**Setting strain along [0001] under uniaxial stress to obtain a target density for BaCO3 (R3m)**

For BaCO3 (R3m), the strain along [0001] under uniaxial stress was sought at which the density equalled 4.37 g/cm³ to within 0.01 g/cm³. The runs used PBEsol in Quantum ESPRESSO 7.5. Only the settings 0, +1.5, +3 and +4.5 % were available for the runs.

At 0 %, the first run gave 4.44 g/cm³.

Because stretching a crystal usually lowers its density, a result that was too high indicated which side to search next. The workflow ran +3 % and obtained 4.37 g/cm³. This met the tolerance, and no further runs were needed. In total, two runs were made.